Calculations with PBEsol in Quantum ESPRESSO were run on 9 crystals of space group R-3m, one at a time, to find one whose maximum zone-centre phonon frequency without LO shift reached 583.5 cm⁻¹ within 10.0 cm⁻¹.

Earlier calculations had given the bulk modulus for every candidate. These values are listed below.

<table>
<tr><th>candidate</th><th>bulk modulus (GPa)</th></tr>
<tr><td>Sr2N</td><td>28</td></tr>
<tr><td>MgZnSe2</td><td>73</td></tr>
<tr><td>InBP2</td><td>82</td></tr>
<tr><td>HfSi5N8</td><td>266</td></tr>
<tr><td>SrCdF4</td><td>89</td></tr>
<tr><td>KTlO2</td><td>83</td></tr>
<tr><td>Ca2PBr</td><td>38</td></tr>
<tr><td>InTlS2</td><td>56</td></tr>
<tr><td>NaCoO2</td><td>154</td></tr>
</table>

For crystals of space group R-3m, earlier results showed bulk modulus and maximum zone-centre phonon frequency without LO shift rising together: where the bulk modulus was higher, the maximum zone-centre phonon frequency without LO shift was mostly higher as well. The candidates were chosen accordingly.

Started with SrCdF4, which gave 331.4 cm⁻¹.

Too low, so a crystal with a higher bulk modulus was taken next: NaCoO2 (bulk modulus 154 GPa). It gave 579.0 cm⁻¹.

The value fell within the tolerance, so the search ended with this crystal.